The question is which of 11 crystals with the cubic perovskite structure has a band gap of 3.044 eV, within 0.200 eV. The band gap was calculated for one candidate at a time, with PBE0@PBE in GPAW. The geometries used here come from an earlier relaxation with r2SCAN.

The mean atomic mass of each candidate is already known and is listed below.

| candidate | mean atomic mass (u) |
|---|---|
| BaSnO3 | 60.8 |
| CsPbI3 | 144.2 |
| BaZrO3 | 55.3 |
| KZnF3 | 32.3 |
| LaLuO3 | 72.4 |
| SrSnO3 | 50.9 |
| CsPbBr3 | 116.0 |
| KCdF3 | 41.7 |
| CsPbCl3 | 89.3 |
| KCaF3 | 27.2 |
| HfSnO3 | 69.0 |

The choice of the next candidate is guided by earlier results for crystals with the cubic perovskite structure, in which a higher mean atomic mass mostly coincided with a smaller band gap.

For the first candidate, BaZrO3, the band gap comes out as 5.715 eV.

Since the result is above the target, I chose a crystal with a higher mean atomic mass, namely CsPbCl3 (89.3 u), which gave 3.522 eV.

That is too high, so the next candidate should have a higher mean atomic mass: CsPbBr3, at 116.0 u. It gave 3.015 eV.

With this result, the crystal sought has been found, after three runs.